Crystals of space group C2/m that contain oxygen: looking for a suitable shear modulus

Here is the search for a shear modulus of 30.96 GPa, within 3.00 GPa, among 10 crystals of space group C2/m that contain oxygen. The shear modulus was calculated for one candidate at a time, with MACE-MPA-0 in MACE.

The table below gives the formation energy for each candidate, taken from earlier calculations.

| candidate | formation energy (eV/atom) |
|---|---|
| In4SiO8 | −1.8255 |
| Y2ScAu3O6 | −2.3296 |
| Al2GaAg3O6 | −1.8504 |
| Ti3Pb2O8 | −2.6369 |
| ZrSiSn2O8 | −2.3871 |
| Mg2Al3GaO8 | −2.8744 |
| Ca2HfRuO6 | −2.7285 |
| HfTi2SiO8 | −3.1571 |
| CdSnO3 | −1.5064 |
| In4PIO4 | −1.0814 |

Past results for crystals of space group C2/m that contain oxygen show the formation energy and shear modulus moving in opposite directions for the most part, with a higher formation energy generally meaning a lower shear modulus. That shaped the order of the search. The search began with Al2GaAg3O6, giving 64.08 GPa. Being above the target, this pointed towards a higher formation energy, so I took In4PIO4 next, with a formation energy of −1.0814 eV/atom, and got 21.59 GPa. With the result too low, I turned to CdSnO3, which has a lower formation energy (−1.5064 eV/atom), and obtained 25.56 GPa. That is too low, so the next candidate had a lower formation energy: In4SiO8, at −1.8255 eV/atom. It gave 39.58 GPa. I've come to the end of the search without finding a match. Going by the results so far and the rule we've been searching by, the crystal we want should have a formation energy between −1.8255 eV/atom and −1.5064 eV/atom, but none of the candidates I haven't yet tried falls in that range. Over four runs in all, the nearest I got was CdSnO3, at 25.56 GPa.